Find the pressure for which the lattice parameter a of KScPb2O6 (Amm2) is 8.2057 Å, to within 0.0100 Å. The lattice parameter a comes from PBEsol calculations in VASP 6.6.1. The available settings are 0, 4, 8 and 12 GPa. There are no runs at any other setting.

We start at 4 GPa. That gives 8.3550 Å.

We know that pressure usually shortens the lattice parameters. With the current value too high, that points to 8 GPa, and the run there gives 8.2779 Å.

Draw a straight line through the last two points: it hits the target near 11.7 GPa. We take 12 GPa, the closest setting, and get 8.2018 Å.

That is within the tolerance, so the search stops here.